Using PBE+D3(BJ) in GPAW, we look for the biaxial strain in the (010) plane that brings the density of W3MoSe8 (Pmm2) to 8.83 g/cm³, within 0.03 g/cm³. We can run calculations at -2, -1, 0, +1 and +2 % and at no other settings.

Starting at -2 %, the result is 9.25 g/cm³. So far the result is too high, and we know that stretching a crystal usually lowers its density. That points to 0 % as the next setting. It gives 8.95 g/cm³.

Drawing a straight line through the last two results puts the target at roughly +0.8 %. We therefore run at +1 %, the closest setting available, and get 8.81 g/cm³. That is within the tolerance, and the search is complete.